The search covers 11 crystals of space group I4/mmm and seeks a minimum direct gap of 0.99 eV, within 0.10 eV, using SCAN in VASP 6.6.1 for one candidate after another. Earlier calculations give the volume per atom of each candidate, as the following table lists.

```
candidate,volume per atom (Å³)
Sr2HfO4,15.037
Ba2SnO4,16.390
Sr2SnO4,14.837
BaO2,16.511
Sr3Hf2O7,14.476
CaC2,15.916
Ba2HfO4,16.611
Ca2GeO4,11.711
Sb2SeO2,16.800
BaTa2Bi2O9,13.618
Ba4Sb2O,36.337
```

Among crystals of space group I4/mmm, a larger volume per atom mostly goes with a smaller minimum direct gap, according to earlier results. The search uses this to choose candidates.

1. A calculation for Ba2HfO4, the first candidate, gives a minimum direct gap of 3.98 eV.
2. That is too high, so the next candidate has a larger volume per atom: Ba4Sb2O, with a volume per atom of 36.337 Å³. It gives 0.93 eV.

This crystal meets the target of 0.99 eV, so no further candidate follows.